This section looks for the pressure at which MgZn3O4 (Pm) has a lattice parameter a of 5.2598 Å. A deviation of 0.0050 Å is allowed. The calculations use MACE-MPA-0 in MACE. Runs are possible only at the following settings: 0, 2, 4, 6 and 8 GPa.

The search begins at 0 GPa. Here the result is 5.2899 Å. So far the result is too high. Since pressure usually shortens the lattice parameters, the next setting should be 4 GPa. The run with 4 GPa gives 5.2325 Å. The last two runs define a straight line. This line reaches the target at roughly 2.1 GPa. The run at the nearest setting, 2 GPa, gives 5.2604 Å. This value is close enough to 5.2598 Å. No further runs are needed.

Here are all the runs in the order they were carried out.

| pressure (GPa) | a (Å) |
|---|---|
| 0 | 5.2899 |
| 4 | 5.2325 |
| 2 | 5.2604 |